# La2MgS4 (spinel) and pressure: a step-by-step search for a wanted lattice parameter a

In this example we want to find the pressure at which the lattice parameter a of La2MgS4 (spinel) comes to 11.331 Å, within 0.010 Å. We answer this with calculations using LDA in CP2K 2026.2. Only 0, 1.5, 3 and 4.5 GPa are available as settings for the runs, and any answer must be chosen from among them.

To get started, we calculate at 0 GPa and obtain 11.512 Å. Because the current value is too high, we need to push it the other way. Here a basic physical fact helps: pressure usually shortens the lattice parameters. Following it, we choose 3 GPa and obtain 11.337 Å. The result lies within the tolerance, which means the search is finished. Reaching 11.331 Å took two runs.